At which biaxial strain in the (001) plane does B6PN5 (Cm) reach a density of 3.253 g/cm³, within 0.010 g/cm³? Runs with MACE-MPA-0 in MACE answer this. The grid of settings is fixed at -2.4, -1.2, 0, +1.2 and +2.4 %, so every run has to use one of these.

Run 1: 0 %, result 3.307 g/cm³. As stretching a crystal usually lowers its density, a value that is too high calls for a step toward +1.2 %. That run gives 3.258 g/cm³. Close enough to the target of 3.253 g/cm³. Search finished.